# Determination of the share of Te replaced by Se that sets the band gap of InSbTe3 (single layer)

Calculations with PBEsol in GPAW 26.7.0 determine which share of Te replaced by Se brings the band gap of InSbTe3 (single layer) to 0.671 eV, within 0.020 eV. Runs are possible only at the following settings: 0, 16.7, 66.7, 83.3 and 100 %.

Run 1 is made at 83.3 %. Result: 0.605 eV.
This is below the target. One run does not show which direction raises the value, so a second run is made at 100 %. It gives 0.663 eV.
With this result inside the tolerance of the target, the search is complete.